GaN (wurtzite): determination of the share of Ga replaced by Zn that yields a target lattice parameter c

This section describes a search for the share of Ga replaced by Zn that brings the lattice parameter c of GaN (wurtzite) to 5.2528 Å, with a tolerance of 0.0001 Å. All runs use MACE-MPA-0 in MACE. Runs are possible at the following settings only: 0, 5.56, 12.5 and 25 %.

The first run is made at 0 % and gives 5.2506 Å.

The first run was made at the extreme setting of the range, and the value obtained there was too low. Only settings on one side remain, so 5.56 % is run next. It gives 5.2525 Å.

Since the last change brought the value closer but not yet to the target, a run at 12.5 %, beyond the previous setting, is carried out and yields 5.2528 Å.

This is within the tolerance around the target of 5.2528 Å, and the search is ended after three runs.